Among 8 films with (100) faces that contain tellurium, one with an electron affinity within 0.1 eV of 4.3 eV is sought. Calculations are performed with PBE in SIESTA for a single candidate at a time. Structural relaxation was carried out beforehand with a different method, PBEsol.

The table below lists the band gap of the candidates, taken from earlier calculations.

| candidate | crystal structure | film | band gap (eV) |
|---|---|---|---|
| IrSbTe(100) | Pca2_1 | 12.8 Å | 0.205 |
| Cd5TeSe2S2(100) | I-4m2 | 6.5 Å | 1.369 |
| Zn5Te2S3(100) | C2 | 13.4 Å | 1.306 |
| MgZnHgTe3(100) | Imm2 | 11.2 Å | 1.501 |
| NbBiTe4(100) | Pmn2_1 | 5.7 Å | 0.397 |
| MgHg2Te2S(100) | Imm2 | 6.7 Å | 0.938 |
| MgHg4Te5(100) | I-4m2 | 6.9 Å | 1.155 |
| BaHfTe3(100) | Pnma | 16.1 Å | 0.717 |

Earlier results for films with (100) faces that contain tellurium show that those with a larger band gap mostly have a smaller electron affinity. This guides the choice of candidates. The search begins with MgHg2Te2S(100), which gives 3.9 eV. The value is below the target. A smaller band gap is therefore sought, and IrSbTe(100) (0.205 eV) is calculated next, giving 4.5 eV. A straight line through the last two results puts the target at a band gap of about 0.449 eV. Of the remaining candidates, NbBiTe4(100) comes closest, at 0.397 eV, and gives 4.3 eV. This crystal therefore meets the target of 4.3 eV, and the search concludes after three runs.